Goal: find the biaxial strain in the (0001) plane at which Ga3InSe3S (P3m1) has a volume per atom of 24.846 Å³ (±0.040 Å³). All runs used SevenNet-l3i5+D3(BJ) in SevenNet 0.13.0. Runs are only available at -2.4, -1.6, -0.8 and 0 %.

At 0 % the result is 25.119 Å³.

So far the result is too high. Because stretching a crystal usually gives it more volume, the setting moves to -0.8 %, which gives 24.829 Å³.

That meets the target of 24.846 Å³ within the tolerance, so no further runs are needed.